This section searches 11 crystals that contain platinum for a mean nearest-neighbour distance of 2.47 Å ± 0.01 Å. Calculations use LDA in the unnamed code, one candidate at a time. Mean atomic mass is already known for each candidate:

| candidate | structure | mean atomic mass (u) |
|---|---|---|
| Pt2Mo2TeSe4S3 | P3m1 | 93.48 |
| FePt3 | Cu3Au type | 160.27 |
| PdPt3Te5Se3 | R3 | 130.55 |
| Cu4Pt | R-3m | 89.85 |
| LiPt7 | Fm-3m | 171.56 |
| AuPt | WC type | 196.03 |
| CoPt | R-3m | 127.01 |
| MnPtGe | P6_3/mmc | 107.55 |
| NiPt | CsCl type | 126.89 |
| CoPt2 | I4/mmm | 149.70 |
| Cr2Pd5Pt | I4/mmm | 103.90 |

Earlier results for crystals that contain platinum show that those with a higher mean atomic mass mostly have a larger mean nearest-neighbour distance. This guides the choice of candidates. Candidate 1: AuPt, result 2.76 Å. Above target. A candidate with a lower mean atomic mass is taken: Pt2Mo2TeSe4S3, mean atomic mass = 93.48 u, giving 2.47 Å. This crystal fits the search, which ends after two runs.